At which pressure does the mean nearest-neighbour distance of CdCu2SiSe2S2 (Fmm2) come to 2.2689 Å, within 0.0008 Å? This is answered with r2SCAN in the unnamed plane-wave code. Values can be obtained at 0, 0.5, 1 and 2 GPa, but not in between.

Starting at 0 GPa, the value is 2.2778 Å. The next run uses 0.5 GPa and gives 2.2735 Å. This choice follows from the last result, which was too high, and from the fact that pressure usually brings the atoms closer together. A linear estimate from the last two runs puts the target near 1.03 GPa. The closest available setting is 1 GPa, which gives 2.2692 Å. This is within the tolerance. The search ends here.